Using PBEsol in VASP 6.6.1, we search for the strain along [110] under uniaxial stress that gives LiZnP (half-Heusler) a band gap of 1.08 eV, within a tolerance of 0.01 eV. Calculations can be done at 0, +0.75, +1.5 and +2.25 % and at no other settings.

The first run, at 0 %, gives 1.15 eV. We started at the edge of the range and landed too high. From here the search can only go one way, so we try +0.75 %. This gives 1.11 eV. A linear estimate from the last two points puts the target near +1.31 %, so we run at +1.5 %, the closest setting, and get 1.08 eV. That meets the target, so we stop after three runs.